This section seeks, among 12 crystals of space group Pm, a crystal whose band gap equals 0.480 eV to within 0.090 eV, with each candidate calculated in turn using BLYP as implemented in VASP. The crystal structures used in these calculations had previously been relaxed with PBEsol.

The search can draw on the mean atomic mass, known for every candidate and set out in the table below.

| candidate | mean atomic mass (u) |
|---|---|
| AlIn3N4 | 53 |
| Ga3AlN4 | 37 |
| HfTi2SiO8 | 36 |
| TaSbO5 | 55 |
| Cs2Ag4IBrCl4 | 87 |
| HfSiGe2O8 | 40 |
| Ni2PdPtGe4 | 89 |
| SiGe2SnO8 | 35 |
| HfTiSiGeO8 | 38 |
| Cu5Au3Sn8 | 116 |
| GaIn3Sb2N2 | 86 |
| GaIn3Sb4 | 113 |

Among crystals of space group Pm, a higher mean atomic mass has mostly gone together with a smaller band gap in earlier results, which provides a guide for the search.

Starting with GaIn3Sb4, the calculation gives a band gap of 0.000 eV. With the value too low, the next choice is Ni2PdPtGe4, which has a lower mean atomic mass of 89 u and gives 0.000 eV. Because the value is below the target, GaIn3Sb2N2 is tried next, since its mean atomic mass of 86 u is lower. It returns 0.000 eV. The result lies below the target, so the next candidate should have a lower mean atomic mass. This is AlIn3N4, whose mean atomic mass is 53 u, and it yields 0.525 eV. The search therefore ends with this crystal, which matches the target of 0.480 eV after four runs.